The target is a mean nearest-neighbour distance of 1.757 Å, within 0.040 Å. There are 11 crystals of space group Pm to choose from. Each is calculated in turn with PBEsol in VASP.

For each candidate, the known mean atomic mass is shown in the table.

| candidate | mean atomic mass (u) |
|---|---|
| Li6AsPO8 | 17.22 |
| Ag3Ir3W4Mo2 | 152.29 |
| KLiH2O2 | 13.34 |
| Al3Ga2In5As10 | 77.19 |
| Cd4TeSe2S | 95.91 |
| AlGa7Sb2As6 | 75.51 |
| Y2Ti4AgAuO12 | 43.31 |
| AlIn2AsN4 | 48.45 |
| GePbTe2 | 133.76 |
| Ni3Cu2AuSn2 | 92.20 |
| Pt3SnTe2Se3S3 | 107.69 |

For crystals of space group Pm, earlier results link the mean atomic mass and the mean nearest-neighbour distance. A higher mean atomic mass mostly means a larger mean nearest-neighbour distance. The choice of candidates follows this rule. First, Pt3SnTe2Se3S3 is calculated. The result is 2.481 Å. Since the value is too high, we move to a lower mean atomic mass. The candidate is Y2Ti4AgAuO12 (43.31 u), which gives 1.942 Å. A straight line through the last two points suggests a mean atomic mass of about 21.21 u. The candidate left that comes nearest is Li6AsPO8, with 17.22 u. It gives 1.748 Å. This is the crystal we were looking for. No more candidates are needed.